Which of 9 crystals that contain gallium has a mean nearest-neighbour distance of 2.61 Å, within 0.02 Å? Candidates are calculated one at a time with MACE-MPA-0 in MACE 0.3.16. The mean atomic mass of each candidate is already known and is listed below.

| candidate | structure | mean atomic mass (u) |
|---|---|---|
| AlGa2SbN2 | P3m1 | 52.7 |
| ScGaO3 | R3m | 32.5 |
| Ga4PN3 | Pm-3m | 44.0 |
| GaInP2 | P3m1 | 61.6 |
| LaGa3Cu | I4mm | 82.3 |
| YGa3 | Cu3Au type | 74.5 |
| AlGaIn3As2P3 | Pm | 68.4 |
| Sc2Al4GaInO12 | P1 | 28.7 |
| Ga3In3Sb2N4 | Cm | 71.1 |

Among crystals that contain gallium, a higher mean atomic mass mostly goes with a larger mean nearest-neighbour distance. This is known from earlier results. We use it to choose the next candidate. Candidate 1 is AlGa2SbN2. Its mean nearest-neighbour distance is 2.09 Å. The value lies below the target. The next choice is LaGa3Cu, with a higher mean atomic mass of 82.3 u. It gives 2.61 Å. The result agrees with the target of 2.61 Å within the tolerance. This crystal is the one looked for.